Which share of Ni replaced by Pd gives FeNi3 (Cu3Au type) a volume per atom of 10.544 Å³ within 0.200 Å³? Calculations with PBEsol in the unnamed code answer this. Only 0, 16.7, 66.7, 83.3 and 100 % can be used as settings for the runs.

At 100 %, the first calculation yields 14.016 Å³. Since the first run, at the extreme setting, came out too high, the search can only move in one direction. 83.3 % comes next and gives 13.517 Å³. The last step went the right way but not far enough. Going further, to 66.7 %, gives 12.945 Å³. The last step helped but fell short. The run at 16.7 %, further along, gives 11.245 Å³. The direction is right, so the search continues further, to 0 %, and obtains 10.611 Å³. The tolerance is met, and the search concludes.